The density of crystals that contain gallium and the search for a target value

Among 14 crystals that contain gallium, we search for one with a density of 4.77 g/cm³ within 0.20 g/cm³, calculating each candidate separately with PBEsol in the unnamed code. For every candidate, the mean atomic mass is known beforehand, as shown below.

| candidate | structure | mean atomic mass (u) |
|---|---|---|
| Sc4GaN5 | Immm | 32 |
| MgGa3Pt | I4mm | 86 |
| Ga2BiN3 | Imm2 | 65 |
| Sc2GaN3 | Immm | 34 |
| Ga3BiP2 | P3m1 | 80 |
| AlGa4As2P3 | R3m | 55 |
| Al7GaP8 | Pm | 32 |
| Ga2Pd3PtGe2 | Pm | 100 |
| GaTe | I4/mcm | 99 |
| ScGa2Cu3O6 | C2/m | 39 |
| Ga3AlAs4 | P-43m | 67 |
| GaInSe3 | P6_3/mmc | 84 |
| AlGaAg2O4 | P-3m1 | 47 |
| Al3GaIn2N6 | Cm | 39 |

Earlier results for crystals that contain gallium show that those with a higher mean atomic mass mostly have a higher density. This was used to guide the choice of the next candidate. For the first candidate, GaInSe3, the result is 5.70 g/cm³. This is too high, so a crystal with a lower mean atomic mass is next: Ga3AlAs4, whose mean atomic mass is 67 u. It gives 4.90 g/cm³. The search stopped here, since this crystal gives the required value within the tolerance.